### Finding the share of Te replaced by Se at which LiZnPTe4 (I-4) reaches a set density

At which share of Te replaced by Se does the density of LiZnPTe4 (I-4) reach 4.12 g/cm³, within 0.03 g/cm³? I answer this with PBEsol calculations in VASP 6.6.1. In this workflow I am limited to the settings 0, 25, 50, 75 and 100 %.

The run at 50 % comes first and gives 4.52 g/cm³. That is too high, and one run does not tell me which way to go, so I make a second run at 0 %. It gives 4.81 g/cm³. That moved away from the target. I turn around and try 100 %, which gives 4.11 g/cm³. The value is within the tolerance, which completes the search in three runs. If I interpolate between the runs, exactly 4.12 g/cm³ corresponds to roughly 98.8 %.